Searching among crystals of space group Cm for a given Young's modulus

Which of 12 crystals of space group Cm has a Young's modulus of 91 GPa, within 5 GPa? The Young's modulus is calculated with SevenNet-l3i5 in SevenNet 0.13.0, one candidate at a time.

Earlier calculations give the mean nearest-neighbour distance for every candidate. The values are as follows.

| candidate | mean nearest-neighbour distance (Å) |
|---|---|
| AlGa4SbP4 | 2.41 |
| Mg3Cd2Te3Se2 | 2.69 |
| Zn4TeSeS2 | 2.43 |
| AlGa2In2As2P3 | 2.45 |
| Ni2PdPtIr4Si8 | 2.39 |
| ZrHfPb2O6 | 2.13 |
| AlGaIn4As5P | 2.56 |
| WMoSi2Ge2 | 2.66 |
| Al3In2CuO8 | 1.90 |
| ScAlGaInO6 | 1.88 |
| MgZnHg3Te5 | 2.78 |
| AlGa2Cd3Bi3Te3 | 2.78 |

Among crystals of space group Cm, a larger mean nearest-neighbour distance has mostly gone with a lower Young's modulus in earlier results. The choice of candidates follows this. The first candidate is AlGaIn4As5P. Its Young's modulus comes out as 67 GPa. Since the value is too low, the search moves to a smaller mean nearest-neighbour distance. Zn4TeSeS2, with 2.43 Å, gives 55 GPa. Contrary to the expected tendency, Zn4TeSeS2 lies further from the target than before. The mean nearest-neighbour distance alone does not decide the outcome, and the search goes on. A value below the target calls for a smaller mean nearest-neighbour distance. The choice is ZrHfPb2O6, whose mean nearest-neighbour distance is 2.13 Å, and its result is 138 GPa. The last two results, taken on a straight line, point to a mean nearest-neighbour distance near 2.30 Å. The next candidate is therefore Ni2PdPtIr4Si8, at 2.39 Å, which gives 106 GPa. This is too high, so a crystal with a larger mean nearest-neighbour distance is next: AlGa4SbP4, with 2.41 Å. It gives 92 GPa. This crystal fulfils the condition. The search ends after five runs.